## Finding the pressure that gives In3Cu5O4 (Cm) a chosen lattice parameter a

For In3Cu5O4 (Cm), I searched for the pressure that gives a lattice parameter a of 5.9721 Å within 0.0060 Å, using calculations with MACE-MPA-0 in MACE. Only 0, 1.5, 3, 4.5 and 6 GPa could be used as settings in my runs.

My first run, at 3 GPa, gave 5.9984 Å. The value so far was too high. Since pressure usually shortens the lattice parameters, I moved to 4.5 GPa, which gave 5.9734 Å. The result is within the tolerance, which ended the search after two runs.